Calculations with WC in SIESTA 5.4.2 are used to find a suitable pressure for HfO2 (P2_1/c). The target is a minimum direct gap of 4.30 eV. The tolerance is 0.03 eV. The available settings are limited to 0, 3, 6 and 9 GPa.

The first run is at 0 GPa. It gives 3.99 eV. With 6 GPa, the second run gives 4.30 eV. It is chosen because the first run, made at the end of the range, gave a value that is too low. Only one side of the range was left to search. The result matches the target of 4.30 eV within the tolerance. No further runs are needed.